# Search over biaxial strain in the (0001) plane for the density of Ga3Sb2As (P3m1)

Goal: find the biaxial strain in the (0001) plane at which the density of Ga3Sb2As (P3m1) reaches 5.41 g/cm³, within 0.01 g/cm³. Calculations with LDA in GPAW 26.7.0. Runs are possible only at 0, +1, +2 and +3 %.

At 0 % the result is 5.65 g/cm³. As stretching a crystal usually lowers its density, a value that is too high calls for a step toward +2 %. That run gives 5.48 g/cm³. A straight line through the last two runs reaches the target near +2.8 %. Nearest available setting +3 % gives 5.41 g/cm³. Close enough to the target of 5.41 g/cm³. Search finished.